Films that contain silicon with a given density of states near the Fermi level

Among 11 films that contain silicon, one with a density of states near the Fermi level of 0.52 states/eV per atom within 0.02 states/eV per atom is sought. r2SCAN calculations in the unnamed plane-wave code treat one candidate at a time.

The following values of mean nearest-neighbour distance come from earlier calculations on the candidates.

| candidate | crystal structure | film | mean nearest-neighbour distance (Å) |
|---|---|---|---|
| Ni3Si(311) | Cu3Au type | 5.2 Å | 2.3053 |
| TiSi2(001) | Fddd | 10.6 Å | 2.5050 |
| MoSiC2(11-20) | P6_3mc | 6.2 Å | 1.8636 |
| W2MoSi6(100) | C2/m | 3.9 Å | 2.4261 |
| RuSi(110) | CsCl type | 6.2 Å | 2.4867 |
| MnAl2Si(10-10) | P6_3/mmc | 3.4 Å | 2.2243 |
| Si7C(010) | Cm | 7.3 Å | 2.0885 |
| CoNi2Si6(100) | I4/mmm | 7.6 Å | 2.2984 |
| Si3SnC2(11-20) | P3m1 | 5.3 Å | 1.9399 |
| TiSiGe(001) | C2/c | 4.3 Å | 2.4957 |
| TiSi(010) | Pnma | 7.3 Å | 2.4446 |

Earlier results for films that contain silicon show that those with a larger mean nearest-neighbour distance mostly have a higher density of states near the Fermi level. This trend guides the choice of candidates, and it applies only to films that contain silicon. Starting with Si3SnC2(11-20), the calculated density of states near the Fermi level is 0.35 states/eV per atom. The result falls short of the target. Next is Si7C(010), whose mean nearest-neighbour distance is larger at 2.0885 Å, and it gives 0.16 states/eV per atom. Si7C(010) does not follow the rule of thumb, and the mean nearest-neighbour distance evidently is not all that matters. The search goes on. The next candidate, RuSi(110), has a larger mean nearest-neighbour distance of 2.4867 Å and gives 0.45 states/eV per atom. This is too low, so a crystal with a larger mean nearest-neighbour distance is next: TiSi2(001), with 2.5050 Å. It gives 0.52 states/eV per atom. This crystal is the one that was looked for. No further candidates are checked.